Here we search 9 crystals of space group P4/mmm that contain oxygen for an elastic constant C33 of 240.36 GPa, allowing 3.00 GPa either way. Every calculation is a PBE run in the unnamed code, made for one candidate before moving on.

Earlier calculations have provided the formation energy for every candidate. These are collected in the following table.

| candidate | formation energy (eV/atom) |
|---|---|
| KLaZr2O6 | −3.1778 |
| Ba2TiPbO6 | −2.3408 |
| Ba2HfPbO6 | −2.4823 |
| LaTi2CuO6 | −2.6272 |
| BaHfFe2O6 | −1.8940 |
| Ba2ZrPbO6 | −2.4664 |
| BaHfAl2O6 | −2.8144 |
| BaLaCu2O6 | −1.6543 |
| HfTi2PbO6 | −2.3185 |

We are guided by earlier results for crystals of space group P4/mmm that contain oxygen: within this group, a higher formation energy mostly goes with a lower elastic constant C33. Starting with BaHfFe2O6, the calculation gives 288.12 GPa. Too high, so a higher formation energy is wanted. We take BaLaCu2O6 (−1.6543 eV/atom), which yields 239.73 GPa. That matches the target of 240.36 GPa, so this crystal is the one sought.